Locating a target effective hole mass among crystals of space group P3m1 that contain sulfur

The question is which of 12 crystals of space group P3m1 that contain sulfur has an effective hole mass of 0.505 mₑ, within 0.020 mₑ. The effective hole mass is calculated for one candidate at a time with LDA in GPAW 26.7.0.

Earlier calculations give the minimum direct gap of each candidate, as listed below.

```
candidate	minimum direct gap (eV)
Mg8SeS7	2.7
In4SeS3	0.6
ZnCd3S4	1.1
MgZn2SeS2	1.8
Zn8SeS7	1.6
W2Te2SeS	1.2
Zn8Te2Se3S3	0.3
Mg3TeS2	1.2
Ga3InSeS3	1.1
GaIn3Se3S	0.4
Mg8Te2Se3S3	1.3
Al3Ga5S8	1.9
```

In earlier results for crystals of space group P3m1 that contain sulfur, the effective hole mass is mostly larger where the minimum direct gap is larger. This is used to choose the next candidate. Starting with ZnCd3S4, the calculation gives 0.334 mₑ. With the result too low, MgZn2SeS2 is chosen for its larger minimum direct gap of 1.8 eV. It yields 0.332 mₑ. With MgZn2SeS2, the result moves away from the target, so the minimum direct gap cannot be all that matters. The search proceeds. Since the result is below the target, the next candidate has a larger minimum direct gap. The choice is Mg8SeS7 (2.7 eV), which gives 0.693 mₑ. With the result too high, Al3Ga5S8 is chosen for its smaller minimum direct gap of 1.9 eV. It yields 0.493 mₑ. Thus the crystal being looked for is found after four runs.